The question is at which pressure the density of states near the Fermi level of CaHf2W2S6 (P4/mmm) reaches 0.40 states/eV per atom, within 0.01 states/eV per atom. I answered it with calculations using PW91 in SIESTA. For the structures themselves, a prior relaxation with PBEsol was used. As for the grid, it covers 0, 5, 10 and 15 GPa and nothing in between, since no other settings could be run.

A first run at 0 GPa yields 0.31 states/eV per atom. With the first run at the end of the range already too low, the search could only move one way. Running 5 GPa gave 0.34 states/eV per atom. From a linear estimate through the last two runs, the target should be near 15.0 GPa. The closest available setting, 15 GPa, gives 0.40 states/eV per atom. That matches 0.40 states/eV per atom within tolerance, so the search is done.